# Matching a target ionisation energy within a set of films that contain calcium

The task is to find, among 9 films that contain calcium, a crystal with an ionisation energy of 8.058 eV, within 0.100 eV. Each candidate is calculated in turn with HSE06 in Quantum ESPRESSO. Before these calculations, all structures had been relaxed with r2SCAN. Here is the band gap of each candidate, as found in earlier calculations.

| candidate | crystal structure | film | band gap (eV) |
|---|---|---|---|
| CaSO4(001) | Cmcm | 3.5 Å | 6.4 |
| CaC2(010) | C2/c | 8.2 Å | 3.4 |
| CaZn2P2(11-20) | P-3m1 | 4.0 Å | 2.4 |
| Ca3Cl2F4(111) | – | 9 Å, Cl at the surface | 6.9 |
| CaMoO4(001) | I4_1/a | 5.7 Å | 5.1 |
| CaF2(111) | – | 9 Å, F at the surface | 8.6 |
| Ca3Br2F4(111) | – | 9 Å, Br at the surface | 5.4 |
| CaBr2(001) | rutile | 8.8 Å | 5.3 |
| CaCl2(001) | Pnnm | 8.2 Å | 6.4 |

Earlier results give us a hint for films that contain calcium. Those whose band gap is larger mostly have an ionisation energy that is higher, so we pick candidates with that in mind. Our first calculation is for CaBr2(001), and it gives an ionisation energy of 7.376 eV. We need to go up, so we try a larger band gap: CaSO4(001) at 6.4 eV, which gives 8.029 eV. With this result within the tolerance, we have found our crystal after two runs in total.